Finding the share of Br replaced by Cl at which Rb2InAgBr6 (Fm-3m) reaches a given lattice parameter a

In this example, the share of Br replaced by Cl is sought at which the lattice parameter a of Rb2InAgBr6 (Fm-3m) reaches 10.5656 Å, within 0.0300 Å. The question is answered by calculations with revPBE+D3(BJ) in CP2K. The choice of settings is limited, since a run can be set up only at 0, 16.7, 83.3 and 100 %.

A value of 10.4575 Å is found in the first run, which is made at 100 %. The search was started at an extreme setting, and the result came out too low. Only one direction is left open. With 16.7 %, the next run yields 10.9096 Å. A linear estimate from the last two runs puts the target at about 80 %. Since the nearest setting that can be used is 83.3 %, the next run is made there. It gives 10.5506 Å. The result is close enough to the target, 10.5656 Å, and no further runs are needed. In total, three runs were made.